At which biaxial strain in the (0001) plane does the band gap of AlN (wurtzite) come to 3.915 eV, within 0.020 eV? This is determined here with PBEsol calculations carried out in Quantum ESPRESSO 7.5. It should be kept in mind that the runs are restricted to the settings -0.75, 0, +0.75 and +1.5 %.

At 0 %, the first run gives a value of 4.076 eV.

With the value above the target and only one run available, it is not clear in which direction to proceed, so the setting is tried at +0.75 % as well. This gives 3.924 eV.

With this result the target of 3.915 eV is met within the tolerance, and the search ends.